Goal: the biaxial strain in the (001) plane at which the in-plane stress of Ti2WGe6 (C222) reaches 5.25 GPa, within 1.00 GPa. Calculations with PBEsol in VASP answer this. Only the settings -3, -1.5, +1.5 and +3 % are available for runs.

At -3 %, the first run gives -12.42 GPa.

So far the result is too low, and more stretching needs more tensile stress. The search therefore moves to +1.5 %, giving 4.59 GPa.

The result meets the target of 5.25 GPa within tolerance, and the search is complete.